Among 8 crystals that contain selenium, we look for a minimum direct gap of 0.34 eV, within 0.06 eV. One candidate at a time, r2SCAN+D3(BJ) calculations in GPAW give the minimum direct gap. We take the structures from an earlier relaxation with PBE+D3(BJ). The known mean atomic mass of every candidate appears in the following table.

```
candidate   structure  mean atomic mass (u)
Ga2SeS         P6_3mc                 62.62
Sb2TeSe2          R3m                105.81
Al2SeS          P-3m1                 41.25
SiSe2            Ibam                 62.01
Ga4SeS3          P3m1                 56.76
Ga2In2SeS3       P3m1                 68.03
InSe            P-6m2                 96.90
Ga7InSe4S4         Cm                 65.44
```

For crystals that contain selenium, earlier results link a higher mean atomic mass to a smaller minimum direct gap in most cases, and we pick candidates accordingly. We start with SiSe2, which gives 2.09 eV. Too high, so we pick Sb2TeSe2, with a higher mean atomic mass of 105.81 u, and get 0.33 eV. This crystal meets the target of 0.34 eV, so the search ends after two runs.